Which shear strain between [010] and [001] brings the band gap of MgSiN2 (Pna2_1) to its target value

The question for this part of the work was at what shear strain between [010] and [001] the band gap of MgSiN2 (Pna2_1) comes to 4.10 eV, within 0.01 eV. We answered it with LDA calculations in VASP 6.6.1. The set of settings we were able to run comprises 0, +2.25, +4.5 and +6.75 % and nothing else.

At +2.25 %, the first calculation returned 4.26 eV. That was higher than wanted, but one run could not show which way to go, so we probed at +4.5 % as well and found 4.19 eV. Following a straight line through the previous two results, we expected to meet the target at about +7.4 %. The closest available setting, +6.75 %, gave 4.10 eV. That is close enough to the target of 4.10 eV, and no further runs were needed.

To close this part of the report, the table below sets out each run in the order in which it was made.

| strain (%) | band gap (eV) |
|---|---|
| 2.25 | 4.26 |
| 4.5 | 4.19 |
| 6.75 | 4.10 |